Using LDA in SIESTA 5.4.2, candidates among 11 crystals that contain phosphorus are calculated one by one until one has a minimum direct gap within 0.080 eV of 2.001 eV. The crystal structures were relaxed beforehand with another method, PBE. Known in advance is the mean atomic mass of every candidate:

| candidate | structure | mean atomic mass (u) |
|---|---|---|
| AlIn3As2P2 | Pmm2 | 72.9 |
| Li3PSe2S2 | P-42_1m | 34.2 |
| AlGaSbP | R3m | 62.4 |
| GaIn2P3 | I-4m2 | 65.4 |
| AlIn5P6 | Pm | 65.6 |
| FeP2 | Pnnm | 39.3 |
| AlGaIn4P6 | Pm | 61.8 |
| K4BeAsP | R3m | 38.8 |
| Li3PS4 | I-42m | 22.5 |
| Al2GaAsP2 | P3m1 | 43.4 |
| Al2GaP2N | Imm2 | 33.3 |

To choose the next candidate, use the trend seen earlier for crystals that contain phosphorus: those with a higher mean atomic mass mostly have a smaller minimum direct gap.

The first candidate is AlIn3As2P2, with a minimum direct gap of 0.288 eV. Too low. Next is Li3PSe2S2, chosen for its lower mean atomic mass of 34.2 u, and it gives 2.185 eV. Next comes K4BeAsP, whose mean atomic mass of 38.8 u is nearest to 38.0 u, where a straight line through the last two results reaches the target. It gives 0.856 eV. Final answer: not found. The search aimed at 2.001 eV and was guided by a rule which, with the results in hand, puts the required mean atomic mass between 34.2 u and 38.8 u. Every untried candidate lies outside this range. Over the three runs, the closest result was 2.185 eV, for Li3PSe2S2.